Calculations with optB88-vdW in SIESTA were made to find at which biaxial strain in the (100) plane the mean nearest-neighbour distance of HfTiN (Cmmm) would come to 2.1334 Å, with a tolerance of 0.0010 Å. Calculations could be performed at -3, -2, -1 and 0 %, and at these settings alone.

Starting at 0 %, the calculation gave 2.1398 Å.

The current result was too high. As stretching a crystal usually moves its atoms apart, the setting was moved to −1 %, where the value came out at 2.1330 Å.

Since the value was within the tolerance, the search concluded, having required two runs in all.

Between the runs, a value of exactly 2.1334 Å was estimated to lie at about −0.94 %.